Which of 10 crystals of space group R-3m has a minimum direct gap of 2.1 eV, within 0.1 eV? We calculate the minimum direct gap with PBE in CP2K, one candidate at a time. The geometry of each crystal comes from an earlier relaxation with PBEsol, a separate method. Each candidate's mean atomic mass is known in advance and appears in the table.

```
candidate   mean atomic mass (u)
Sc2AlInN4                   36.0
Ga3In2N5                    50.9
Al4C3                       20.6
Zn2Al3InO8                  32.5
Zr5SiN8                     42.6
LaTaS2O2                    69.3
Mg3Zn2O5                    28.4
Sc2InB2N5                   29.6
Li3AgH4                     16.6
Sc3InN4                     38.2
```

A useful pattern from earlier results: among crystals of space group R-3m, a higher mean atomic mass mostly comes with a smaller minimum direct gap. We will use this as a guide.

The first candidate is Ga3In2N5, and its minimum direct gap comes out as 0.8 eV.

The result is below the target. Following the rule of thumb, we move to a lower mean atomic mass and choose Mg3Zn2O5 (28.4 u), which gives 2.8 eV.

A linear estimate from the last two results suggests a mean atomic mass of about 36.3 u. Among the crystals still left, Sc2AlInN4 is nearest, at 36.0 u. Its result is 2.1 eV.

We are now close enough to the target of 2.1 eV, and this crystal is the one we wanted.